We want the thickness of a film with (001) faces at which HfC (rock salt) has a work function of 4.34 eV, give or take 0.04 eV. To find it we run LDA calculations with Quantum ESPRESSO 7.5. The starting point is a set of structures relaxed with PBE, a different method from the one behind these results. Now, runs can be done at 4.7, 7, 9.3 and 11.6 Å, but not at any other setting.

The first run is at 4.7 Å, and it comes out at 3.48 eV. An extreme setting was tried first, and its value is too low. The search therefore moves to the remaining side, starting with 7 Å, which yields 4.25 eV. That moved the right way but not far enough, so we go further, to 9.3 Å, and get 4.35 eV. That is within the tolerance of the target, so the search stops here.